For GaFe4Os2Sn (Amm2), the biaxial strain in the (010) plane is varied until the net spin moment per atom comes to 1.17 μB within 0.01 μB. Runs use GPAW 26.7.0 with PBEsol. Runs are possible only at -2.4, -1.2, 0, +1.2 and +2.4 %.

Run 1 at 0 %: 1.20 μB.

The result lies above the target, and a single run gives no direction. The run at -2.4 % gives 1.15 μB.

The last two runs give a linear estimate of about -1.4 %, so the next run is at -1.2 %, the nearest available setting. It gives 1.18 μB.

The tolerance is met, which completes the search after three runs.